**A search over pressure for a target minimum direct gap of Cd5TeSeS3 (Imm2)**

We want to find the pressure at which the minimum direct gap of Cd5TeSeS3 (Imm2) reaches 0.607 eV, within 0.010 eV. To answer this, we run calculations with PBE in VASP. Only the settings 0, 2, 4, 6 and 8 GPa are open to us for calculations.

We begin with a run at 6 GPa, which gives 0.672 eV. Because the result is too high and one run gives no direction, we add a run at 2 GPa, which yields 0.535 eV. A straight line through the last two runs reaches the target at about 4.1 GPa. The nearest available setting is 4 GPa, which gives 0.605 eV. This meets the target of 0.607 eV within the tolerance, and the search finishes after three runs.